We want to know at what pressure the volume per atom of LaIr3Si2 (P6/mmm) comes to 16.609 Å³, give or take 0.030 Å³. To find out, we run r2SCAN in the unnamed code. The settings we are able to run are 0, 2.5, 5 and 7.5 GPa, and no others.

We start at 0 GPa and get 16.792 Å³. A value that is too high has to be corrected, and because pressure lowers the volume per atom, the correction means going to 2.5 GPa. That run gives 16.599 Å³. This value is close enough to the target, and we stop after two runs.